The aim is to find, among 15 crystals of three elements, one with a density of 2.95 g/cm³, within 0.50 g/cm³. Candidates are calculated one by one with PBEsol in VASP. Each candidate's mean atomic mass is known in advance and listed below.

| candidate | structure | mean atomic mass (u) |
|---|---|---|
| Co4SiGe | P2_1/m | 56.1 |
| YPtBi | P4_2/mmc | 164.3 |
| Er3AlN | Pm-3m | 108.6 |
| Ti4AlSi3 | Pm | 37.8 |
| AlSb2P3 | P3m1 | 60.6 |
| HfTiS4 | P-4m2 | 59.1 |
| MgZnO2 | Fmm2 | 30.4 |
| Pt6Si2Ge | P31m | 144.4 |
| CsLi3F4 | Pm-3m | 28.7 |
| ScIn2N3 | P3m1 | 52.8 |
| Zn2PF | R-3m | 45.2 |
| Pd7Si2Ge2 | P3m1 | 86.0 |
| Zn2GeO3 | Cm | 41.9 |
| TaWN | P3m1 | 126.3 |
| Cd2TeSe | C2/m | 107.8 |

Within crystals of three elements, earlier results indicate that the density is mostly higher where the mean atomic mass is higher. This guides which candidate comes next.

The first run, on Zn2PF, yields 5.13 g/cm³. Above the target. Next is CsLi3F4, whose mean atomic mass is lower at 28.7 u, giving 2.88 g/cm³. This crystal fits the target, and no further candidates are needed.